Aim: find the share of Sb replaced by As at which AlGa5Sb6 (C222) has a lattice parameter b of 17.87 Å (tolerance 0.07 Å). Method: MACE-MPA-0+D3(BJ), run in MACE. Only 0, 33.3, 66.7, 83.3 and 100 % can be run, and nothing else is available.

At 66.7 % the result is 17.46 Å. Since the value is too low and one run cannot show the trend, a run at 100 % follows. It gives 17.02 Å. From a linear estimate the target lies at about 36 %. The run at 33.3 %, as near as is available, gives 17.90 Å. This is close enough to 17.87 Å, so the search ends here, after three runs.

The runs, tabulated in the order they were performed:

```
share replaced (%)  b (Å)
66.7                17.46
100                 17.02
33.3                17.90
```